### Hg4GeS6 (Cc): choice of biaxial strain in the (001) plane for a target volume per atom

PBE calculations in VASP are used to find the biaxial strain in the (001) plane that gives Hg4GeS6 (Cc) a volume per atom of 25.09 Å³. A result within 0.05 Å³ counts as a match. The settings that can be computed are -1.5, -0.75, 0, +0.75 and +1.5 %.

The first calculation is done at +1.5 %. It gives 25.80 Å³. The last result was too high. The choice of the next setting follows from the fact that stretching a crystal usually gives it more volume. That setting is +0.75 %. It yields 25.58 Å³. By a straight line through the last two results, the target lies at about -0.92 %. -0.75 % is the nearest setting that can be used. It gives 25.10 Å³. That is within the allowed distance from 25.09 Å³. The search is complete.

All runs described above are listed below in the order they were made.

| strain (%) | volume per atom (Å³) |
|---|---|
| 1.5 | 25.80 |
| 0.75 | 25.58 |
| -0.75 | 25.10 |